Search for a specified band gap among crystals that contain chlorine

Which of 12 crystals that contain chlorine has a band gap of 5.181 eV, to within 0.100 eV? To answer this, the band gap is calculated for individual candidates in turn, using HSE06@PBE in GPAW 26.7.0. All crystal structures had been relaxed with PBE before the present calculations were made. The table below lists the known mean atomic mass for each candidate.

| candidate | structure | mean atomic mass (u) |
|---|---|---|
| Na6IClO2 | P4/mmm | 33.23 |
| CaHCl | P4/nmm | 25.51 |
| CsTlICl | P4mm | 124.91 |
| LuBi2ClO4 | P4/mmm | 86.55 |
| Li6IClO2 | P4/mmm | 23.60 |
| Li6Se2ICl | P4/mmm | 36.19 |
| NaLiCl2O8 | Amm2 | 19.07 |
| CsAgCl2 | Cmcm | 77.92 |
| Cs2PtBr3Cl3 | R3m | 89.66 |
| Cs2HgPdI5Cl | Fmm2 | 124.28 |
| Sr2H2BrCl | P4mm | 48.77 |
| K2NaCl3 | I4/mmm | 34.59 |

Previous results for crystals that contain chlorine suggest that a higher mean atomic mass is mostly accompanied by a smaller band gap. The next candidate is chosen on this basis.

1. The search begins with Na6IClO2. Its band gap is calculated as 3.467 eV.
2. To raise the result, the next crystal has a lower mean atomic mass: NaLiCl2O8, at 19.07 u. Its calculation gives 7.490 eV.
3. The linear estimate based on the last two results corresponds to a mean atomic mass of approximately 27.20 u. The next candidate is therefore CaHCl, with 25.51 u, which gives 5.185 eV.

The crystal sought has thus been found after three runs.